Which of 9 films that contain silicon has a work function of 4.3 eV, within 0.1 eV? We calculate the work function candidate by candidate with PBEsol in Quantum ESPRESSO.

The table below lists the mean nearest-neighbour distance of each candidate from earlier calculations.

```
candidate        crystal structure                     film  mean nearest-neighbour distance (Å)
NiRuSi2(110)                P4/mmm                    4.1 Å                               2.4003
VCo2NiSi2(010)              P2_1/m                    5.3 Å                               2.2830
Pd2Si(10-10)                 P-62m                   22.4 Å                               2.4343
CoAgSi4(11-20)                R-3m                    3.8 Å                               2.2701
NiSi(001)                    P2_13                    8.9 Å                               2.3090
AlGa2Cu2Si(110)                  –   8 Å, Si at the surface                               2.4558
TiNbSi4(010)                  Amm2                    5.3 Å                               2.4844
CaSi(100)                        –  11 Å, Ca at the surface                               2.7237
Pd2SiGe(010)                P2_1/m                    5.2 Å                               2.4026
```

Among films that contain silicon, a larger mean nearest-neighbour distance has mostly gone together with a smaller work function in earlier results, and the search makes use of this. The search opens with NiRuSi2(110). Its work function is 5.0 eV. To lower the result, we pick CaSi(100), whose mean nearest-neighbour distance is larger at 2.7237 Å. The calculation gives 3.5 eV. Since the result is too low, we go to a smaller mean nearest-neighbour distance: TiNbSi4(010), at 2.4844 Å, gives 4.6 eV. After three runs, we stop the search. Judging from the results and the rule that guides the search, the wanted crystal has a mean nearest-neighbour distance between 2.4844 Å and 2.7237 Å. No remaining candidate has a mean nearest-neighbour distance in this interval. Of the computed crystals, TiNbSi4(010) comes closest, with 4.6 eV.